# Finding a crystal with a target electron affinity among films that contain oxygen

The task is to find, among 11 films that contain oxygen, a crystal with an electron affinity of 3.03 eV within 0.20 eV. We calculate one candidate after another with LDA, using GPAW 26.7.0.

From earlier calculations, I already know the band gap of every candidate:

| candidate | crystal structure | film | band gap (eV) |
|---|---|---|---|
| Au4S3O3(100) | C2 | 17.1 Å | 0.224 |
| ZnSnO3(001) | C2/m | 17.4 Å | 1.431 |
| Ga2O3(0001) | R-3c | 9.0 Å | 2.885 |
| MgO(110) | zinc blende | 9.6 Å | 2.977 |
| In2O3(0001) | R-3c | 7.2 Å | 1.653 |
| HfGeO4(100) | Cmmm | 12.9 Å | 1.246 |
| Si5Se2O8(001) | – | 9 Å, Se at the surface | 2.189 |
| Na4Br2O(001) | I4/mmm | 21.8 Å | 2.127 |
| MgGeO3(11-20) | R-3 | 9.8 Å | 2.698 |
| MgZn2O3(100) | C2/m | 13.4 Å | 0.532 |
| YClO(101) | P4/nmm | 6.6 Å | 4.311 |

The choice follows a trend from earlier results. In films that contain oxygen, the electron affinity is mostly smaller when the band gap is larger.

Our first calculation treats YClO(101) and gives an electron affinity of 2.42 eV.

To raise the result, we look for a crystal with a smaller band gap. MgO(110), at 2.977 eV, gives 2.89 eV.

That is close enough to 3.03 eV, and the search ends with this crystal.